**Al2In3BN6 (P31m): adjusting strain along [0001] under uniaxial stress to reach a target minimum direct gap**

This search concerns Al2In3BN6 (P31m): which strain along [0001] under uniaxial stress gives a minimum direct gap of 0.83 eV, within 0.01 eV? Each run is a PBE calculation in VASP. The settings available for the runs are -0.5, 0, +0.5 and +1 %, and no others.

We start at 0 % and get 0.78 eV.

Too low so far. To learn which way to move, we add a run at +1 %, which gives 0.68 eV.

From the last two runs, a linear estimate points to -0.50 %. Rounding to the nearest available setting, we run at -0.5 % and obtain 0.83 eV.

This is within the tolerance, so the search ends here.